My aim was to find the uniaxial strain along x for which the volume per atom of GaCuSe2 (chalcopyrite) comes to 20.14 Å³ with an accuracy of 0.03 Å³. I did this with LDA in the unnamed plane-wave code. Only -3, -2.25, -1.5, -0.75 and 0 % could be used as settings in my runs.

My first run, at -2.25 %, gave 20.32 Å³. The value so far was too high. Since stretching a crystal usually gives it more volume, I moved to -3 %, which gave 20.16 Å³. The result is within the tolerance, which ended the search after two runs.